Picking one of the films with (100) faces by its ionisation energy

The goal is an ionisation energy of 2.25 eV, within 0.06 eV, among 8 films with (100) faces. The candidates are calculated one by one with rev-vdW-DF2 in CP2K. The crystal structures used here had been relaxed beforehand with r2SCAN. From previous calculations we already know the band gap of each candidate. These values are listed here.

| candidate | crystal structure | film | band gap (eV) |
|---|---|---|---|
| Ag2HgSiTe4(100) | I-42m | 15.7 Å | 0.67 |
| ZrSe2(100) | Pca2_1 | 10.0 Å | 0.87 |
| Sn4PbTe4Se(100) | I4/mmm | 8.8 Å | 0.47 |
| BaMgSi(100) | P4/nmm | 4.6 Å | 0.25 |
| Al4GaSb5(100) | Imm2 | 8.7 Å | 0.78 |
| In3As2P(100) | I-4m2 | 4.3 Å | 1.45 |
| AlInTl2Se4(100) | I-42m | 8.0 Å | 0.99 |
| SrAgSF(100) | P4/nmm | 6.1 Å | 0.50 |

Since earlier results for films with (100) faces show that those with a larger band gap mostly have a higher ionisation energy, we let the band gap guide which candidate comes next.

1. Starting with In3As2P(100), the ionisation energy is 5.11 eV.
2. That is too high, so a crystal with a smaller band gap is next: SrAgSF(100), whose band gap is 0.50 eV. It gives 3.81 eV.
3. The target lies below this value. The next crystal should have a smaller band gap, and BaMgSi(100), at 0.25 eV, is chosen. Its result is 2.26 eV.

Since the result agrees with the target value, 2.25 eV, within the tolerance, this is the crystal we wanted.